# Finding a target minimum direct gap among crystals of three elements

This entry searches 12 crystals of three elements for a minimum direct gap of 3.368 eV, within 0.100 eV. Each candidate is calculated in turn with PBE in CP2K. The geometries used here come from an earlier relaxation with LDA. The mean atomic mass of each candidate is already known and listed below.

| candidate | mean atomic mass (u) |
|---|---|
| Cd8SeS7 (P3m1) | 75 |
| IrSbS (Pmn2_1) | 115 |
| Al3BN4 (P3m1) | 18 |
| Ga2InAs3 (Imm2) | 80 |
| NbAsO4 (Cmmm) | 39 |
| AlIn3O6 (R3) | 47 |
| TaNbO5 (Pmc2_1) | 51 |
| Sr3W2O9 (R-3c) | 55 |
| ZrSiO4 (I4_1md) | 31 |
| Si5SnC6 (P3m1) | 28 |
| MgZn4S5 (R3m) | 45 |
| Si4SnC5 (R3m) | 29 |

Earlier results for crystals of three elements show that a higher mean atomic mass mostly goes with a smaller minimum direct gap. This guides the choice of candidates. Starting with IrSbS gives 0.946 eV. Below the target. The search turns to Sr3W2O9, whose mean atomic mass is 55 u, a lower value. Its result is 3.426 eV. This crystal is the match. The search took two runs.